The task is to set the strain along [010] under uniaxial stress so that the volume per atom of Ba2TaBiO6 (C2/m) is 15.424 Å³, give or take 0.020 Å³. We use PBEsol calculations in VASP. Only the following settings are possible for the runs: -4.5, -3, -1.5 and 0 %.

The first run is at 0 %. It gives 15.534 Å³. It is known that stretching a crystal usually gives it more volume. The current value is too high, so the next setting was -3 %. This run gave 15.334 Å³.

A linear estimate from the last two runs gives about -1.7 %. The closest setting we have is -1.5 %. The run there gives 15.433 Å³. That is close enough to the target of 15.424 Å³. The search stops here.

The table below lists all runs in the order they were made.

| strain (%) | volume per atom (Å³) |
|---|---|
| 0 | 15.534 |
| -3 | 15.334 |
| -1.5 | 15.433 |